We want the biaxial strain in the (010) plane that brings the volume per atom of SiGe4 (Imma) to 21.56 Å³, allowing 0.04 Å³ either way. Calculations with Tersoff in LAMMPS settle this. The settings we can compute are limited to -2.25, -1.5, -0.75 and 0 %.

To begin with, we calculate at 0 % and get 22.07 Å³. With the value too high at this point, the physics helps: stretching a crystal usually gives it more volume. Following that, the next setting is -0.75 %, which gave 21.82 Å³.

The linear estimate from the last two runs is about -1.53 %. The nearest setting we can use is -1.5 %, and it gives 21.57 Å³. That is inside the tolerance for a target of 21.56 Å³, so we stop after three runs.